To determine at which biaxial strain in the (001) plane the volume per atom of GaIn2As3 (I-4m2) comes to 27.202 Å³ (within 0.030 Å³), we performed a series of PET-OMat-S calculations with UPET 0.3.1. Runs can be carried out only at -2.4, -1.6, -0.8 and 0 %, with no intermediate settings.

Starting at 0 %, we obtain 27.658 Å³. With the current value too high, the choice of the next setting follows from the fact that stretching a crystal usually gives it more volume. Accordingly, -1.6 % is calculated next and yields 27.208 Å³. Since this is within the tolerance, the search is complete after two runs.